For Al5InSb6 (Pm), we look for the biaxial strain in the (001) plane at which the in-plane stress equals 1.12 GPa within a tolerance of 0.10 GPa. The answer is found by running PET-OMAD-S calculations in UPET at several settings. Calculations in this data set can be run only at -1, -0.5, +0.5 and +1 %, and no intermediate settings are available.

Starting at +0.5 %, the value obtained is 0.56 GPa. The value so far was too low, and since more stretching needs more tensile stress, the search moved to +1 %, which gave 1.08 GPa. That result lies close enough to the target of 1.12 GPa, and no further runs were needed.